We're searching for the biaxial strain in the (001) plane that gives Sc3Al3Ga2P8 (Cmm2) a band gap of 1.19 eV, plus or minus 0.01 eV, by running r2SCAN in VASP 6.6.1 at several settings. Runs exist for -1.6, -0.8, 0, +0.8 and +1.6 %. Those are the only settings we can pick from.

Our first setting is 0 %, and it gives 1.15 eV. We're below the target, and from one run we can't see which way to go. The next run, at +1.6 %, gives 1.23 eV. Using a straight line through the two latest runs, we'd expect the target at about +0.80 %. We run the nearest setting, +0.8 %, and get 1.19 eV. That is within the tolerance, so the search ends here, after three runs.